Finding the pressure at which Sr6TeCN2 (P4/mmm) has the wanted lattice parameter a

We want to find the pressure at which the lattice parameter a of Sr6TeCN2 (P4/mmm) comes to 4.8393 Å, to within 0.0090 Å, using PBEsol calculations in VASP 6.6.1. The available settings are 0, 1.5, 3 and 6 GPa, and any answer must come from this list.

The first run, at 0 GPa, gives 5.0095 Å. Our current value was too high. Physics helps here: pressure usually shortens the lattice parameters. That fixes the side of the next setting, 1.5 GPa, and the run there gave 4.9586 Å. Drawing a straight line through the last two results puts the target at roughly 5.0 GPa. The next run was therefore at 6 GPa, the nearest available setting, and gives 4.8349 Å. This lies close enough to the target value of 4.8393 Å, so no further runs are needed.

For reference, all of these runs are collected in the following table in the order they were carried out.

```
pressure (GPa)   a (Å)
0               5.0095
1.5             4.9586
6               4.8349
```